Picking a crystal from crystals of space group P-31m to match a set volume per atom

Here I look among 10 crystals of space group P-31m for one with a volume per atom of 19.32 Å³ within 0.60 Å³, calculating each candidate in turn with PET-OMat-S in UPET. For every candidate the mean atomic mass is known beforehand:

| candidate | mean atomic mass (u) |
|---|---|
| Pd2Ir7 | 173.2 |
| Cr2N | 39.3 |
| PtAs2O6 | 49.0 |
| BaW2O6 | 66.8 |
| Zr10Ge7 | 83.6 |
| Zr10Sn7 | 102.5 |
| CdP2O6 | 30.0 |
| CaZn5Te6 | 94.4 |
| Zr10Pb7 | 139.0 |
| Ti2N | 36.6 |

Among crystals of space group P-31m, a higher mean atomic mass has mostly gone with a larger volume per atom in earlier results, and this guides my choice. The first candidate is Ti2N. Its volume per atom is 12.30 Å³. Too low. I move to a higher mean atomic mass and choose CaZn5Te6 (94.4 u), which gives 25.80 Å³. The straight line through the last two results crosses the target at a mean atomic mass of about 66.7 u. I therefore calculate BaW2O6 (66.8 u), which gives 16.39 Å³. A straight line through the last two results puts the target at a mean atomic mass of about 75.4 u. Of the crystals left, Zr10Ge7 comes nearest (83.6 u), and it gives 19.67 Å³. With this I have found the crystal for the target of 19.32 Å³ after four runs.